### The lattice parameter b of NiPtSiGe (Pm) as a function of the pressure

The aim here is to find the pressure at which NiPtSiGe (Pm) has a lattice parameter b of 3.461 Å, to within 0.003 Å, using SCAN in VASP. The calculations are limited to a fixed set of settings, namely 0, 5, 10 and 15 GPa.

We start at 10 GPa, which gives 3.482 Å. It is well established that pressure usually shortens the lattice parameters. With the current value too high, the sensible next choice is 15 GPa, and it yields 3.461 Å. That is within the tolerance, so the search stops here.